### Volume per atom of Al2CoO4 (spinel) as a function of biaxial strain in the (001) plane

Calculations with the unnamed plane-wave code at the PBEsol level are used to find the biaxial strain in the (001) plane at which Al2CoO4 (spinel) has a volume per atom of 9.668 Å³ ± 0.020 Å³. Calculations are available only at 0, +1.2, +2.4 and +3.6 %.

The search starts at +2.4 %, which gives 9.626 Å³. The current value is too low. Since stretching a crystal usually gives it more volume, the next setting is +3.6 %, which gives 9.720 Å³. Between +2.4 % and +3.6 %, which are neighbours in the set of settings, the result crosses 9.668 Å³ without coming within the tolerance. Closest: +2.4 %, 9.626 Å³. Estimated position of 9.668 Å³ by linear interpolation: about +2.9 %.